Goal: find, among 13 crystals of three elements, a crystal whose formation energy is -0.93 eV/atom give or take 0.10 eV/atom. Method: PBE+U, code: VASP 6.6.1, one crystal per run. The candidates and their known mean atomic mass are listed in the table below.

```
candidate          mean atomic mass (u)
K2CrF5 (C2/m)                      28.1
CaCoF4 (C2/c)                      29.2
MnAg2O3 (Cmc2_1)                   53.1
Sr2Co2O5 (Cc)                      41.5
NaMn8O13 (R-3)                     30.5
CaEuHg (Pnma)                     130.9
Mn2SeO4 (Fddd)                     36.1
LiCo11O17 (R3m)                    32.0
Gd6Zn23Ge (Fm-3m)                  84.0
FeBO3 (R-3c)                       22.9
Ca2Mn7F18 (P-1)                    29.9
Sm5Eu4Ga4 (I4/m)                  126.0
GdAl3Pd (Cmmm)                     68.9
```

To pick candidates we lean on earlier results for crystals of three elements: those with a higher mean atomic mass mostly have a higher formation energy.

Our first calculation is for K2CrF5: -3.13 eV/atom.

To bring the value up we choose a higher mean atomic mass: Gd6Zn23Ge has 84.0 u and gives -0.33 eV/atom.

From the two latest results, a straight line gives a mean atomic mass of roughly 72.0 u. Among those left, GdAl3Pd is nearest with 68.9 u, and its result is -0.51 eV/atom.

A straight line through the last two results puts the target at a mean atomic mass of about 33.7 u. Of the candidates left, LiCo11O17 comes nearest (32.0 u), and it gives -1.31 eV/atom.

Drawing a straight line through the last two points, we expect the target near a mean atomic mass of 49.5 u. So we take MnAg2O3 (53.1 u) and get -0.87 eV/atom.

That is close enough to -0.93 eV/atom, and this crystal is the one we were after.